At what pressure does GeSn2N4 (I-42d) reach a density of 7.6 g/cm³, to within 0.1 g/cm³? Calculations with r2SCAN+rVV10 in the unnamed code can settle this. Only the following settings are available for the runs: 0, 4, 8 and 16 GPa.

Starting at 0 GPa, the run gives 6.6 g/cm³.
The value so far is too low. Since pressure raises the density, the next setting to try is 8 GPa, and that gives 7.2 g/cm³.
A straight line through the last two runs reaches the target at about 13.3 GPa. The nearest available setting is 16 GPa, which gives 7.5 g/cm³.
That is within the tolerance, so the search stops here.

All of the runs discussed so far, in the sequence they were performed:

```
pressure (GPa),density (g/cm³)
0,6.6
8,7.2
16,7.5
```